The question here is which of the 14 crystals of four elements comes to a density of 7.145 g/cm³, to within 0.300 g/cm³. Calculations are done one candidate at a time, with r2SCAN in the unnamed plane-wave code.

The table below gives the known mean atomic mass for every candidate.

\begin{tabular}{lrr}
\hline
candidate & structure & mean atomic mass (u) \\
\hline
Ba2TiTaO6 & Fm-3m & 59.95 \\
Sr2InCu3O7 & Pmmm & 45.59 \\
MgCu2SnS4 & I-42m & 49.79 \\
Hf3Mo3C2N4 & P-3m1 & 75.28 \\
NaLiH4N2 & Fdd2 & 7.75 \\
La2GaNiSb4 & P-4m2 & 111.66 \\
ZrTiSiN & R3m & 45.30 \\
Mg2SiGeN4 & I-4 & 25.67 \\
ZrTa2Nb3N6 & Amm2 & 67.99 \\
AlInAu2O4 & R-3m & 74.97 \\
HfTaMoC3 & Imm2 & 81.90 \\
HfZnCu2Se4 & I-4 & 85.86 \\
ZnCdSnO4 & Pmc2\_1 & 51.50 \\
ZrTi2NbB8 & Cmmm & 30.53 \\
\hline
\end{tabular}

Earlier results for crystals of four elements show that those with a higher mean atomic mass mostly have a higher density, and this guided the choice of candidates.

The search begins with NaLiH4N2, whose density comes out at 1.386 g/cm³. As the result falls short of the target, the next candidate has a higher mean atomic mass. ZrTa2Nb3N6 (67.99 u) yields 10.413 g/cm³. Taking the last two results as points on a straight line places the target at a mean atomic mass near 46.18 u. With 45.59 u, Sr2InCu3O7 is the nearest remaining candidate. It gives 6.220 g/cm³. On a linear estimate the target corresponds to a mean atomic mass of about 50.53 u. Among those left, MgCu2SnS4 lies closest with 49.79 u. Its result is 4.012 g/cm³. The result for MgCu2SnS4 moved away from the target, against the rule of thumb, so mean atomic mass does not decide the matter on its own. The search continues. With the result too low, the next choice is Ba2TiTaO6, which has a higher mean atomic mass (59.95 u). The calculation gives 7.493 g/cm³. Draw a straight line through the last two results. It reaches the target near a mean atomic mass of 58.93 u. The closest remaining candidate is ZnCdSnO4 (51.50 u), and it gives 7.191 g/cm³. This crystal is therefore the one sought, and the search ends here.